Using AM05 in VASP, runs on TaNbP4 (Cm) are made at several values of strain along [100] under uniaxial stress until the mean nearest-neighbour distance comes to 2.4602 Å, within 0.0009 Å. No settings other than 0, +1.2, +2.4 and +3.6 % could be computed in this series.

The series began at 0 %, with a result of 2.4445 Å. The present result is too low, and because stretching a crystal usually moves its atoms apart, the appropriate side of the range is clear. The next run, at +2.4 %, returned 2.4598 Å. The result agrees with the target of 2.4602 Å within the tolerance, so no further runs are needed. The search took two runs.